This brief records a search for the pressure that brings the density of FeCo2NiB4 (Pm) to 7.30 g/cm³, to within 0.02 g/cm³, using PET-OMat-S as implemented in UPET 0.3.1. The admissible settings are limited to 0, 4, 8 and 16 GPa.

The first run, at 16 GPa, gives 7.68 g/cm³. At this stage the result is too high. It is known that pressure raises the density. The search therefore moves to 8 GPa, where the value is 7.49 g/cm³. A linear estimate from the last two results places the target near 0.0 GPa. At 0 GPa, the closest setting available, the value is 7.29 g/cm³. With this result inside the tolerance, the search stops.